## Finding the share of La replaced by Y that gives LaIO (P4/nmm) its wanted lattice parameter a

This search targets a lattice parameter a of 4.035 Å, within 0.010 Å, for LaIO (P4/nmm). The variable is the share of La replaced by Y, and PBE+D3(BJ) calculations in VASP 6.6.1 supply each value. We restrict the runs to 0, 25, 50, 75 and 100 %, and no intermediate settings are computed.

The first run, at 25 %, gives 4.083 Å. We need a second point to find the direction, as the result is too high. At 75 %, the calculation yields 3.970 Å. From the last two runs, a linear estimate gives about 46 %. The nearest setting we can use is 50 %, which yields 4.030 Å. With this result inside the tolerance, the search concludes.